We search for the share of Ge replaced by Si that brings the Young's modulus of Ge (diamond) to 115 GPa within 2 GPa, using PBEsol in Quantum ESPRESSO. We can run calculations only at 0, 12.5, 50, 87.5 and 100 %.

A first calculation at 87.5 % returns 148 GPa.

That is too high, and one run does not show which way to go, so the second run uses 12.5 %. It gives 123 GPa.

Progress is in the right direction but insufficient, so we push on to 0 %. This gives 116 GPa.

This lies within the tolerance around the target of 115 GPa, so the search stops after three runs.

The runs described above appear below in chronological order.

```
share replaced (%)  Young's modulus (GPa)
87.5                                  148
12.5                                  123
0                                     116
```